Screening crystals of three elements by effective hole mass

Among 11 crystals of three elements, one with an effective hole mass of 2.695 mₑ is sought, within 0.100 mₑ. The effective hole mass comes from PBEsol runs in Quantum ESPRESSO, one candidate after the other. Below is the band gap for each candidate, as found in earlier calculations.

<table>
<tr><th>candidate</th><th>structure</th><th>band gap (eV)</th></tr>
<tr><td>CsClO3</td><td>R3m</td><td>5.187</td></tr>
<tr><td>Ga5C3N</td><td>P6_3mc</td><td>0.331</td></tr>
<tr><td>Zn4Te3Se</td><td>P-4m2</td><td>1.067</td></tr>
<tr><td>GaB2P3</td><td>Imm2</td><td>0.351</td></tr>
<tr><td>TiSi3O8</td><td>P2/m</td><td>1.185</td></tr>
<tr><td>Ca5Te4O</td><td>I4/mmm</td><td>1.049</td></tr>
<tr><td>ZnGeN2</td><td>I-42d</td><td>1.606</td></tr>
<tr><td>ZrTi3O8</td><td>Cm</td><td>2.289</td></tr>
<tr><td>NaGaTe2</td><td>I-42d</td><td>1.431</td></tr>
<tr><td>CsSnCl3</td><td>cubic perovskite</td><td>0.579</td></tr>
<tr><td>BaTi2O5</td><td>C2</td><td>2.115</td></tr>
</table>

Earlier results for crystals of three elements suggest that a larger band gap usually comes with a larger effective hole mass. The search uses this. The first candidate is CsClO3, with an effective hole mass of 2.895 mₑ. Since the value is too high, ZrTi3O8 is tried next for its smaller band gap of 2.289 eV. It gives 2.729 mₑ. A match. Search finished after two runs.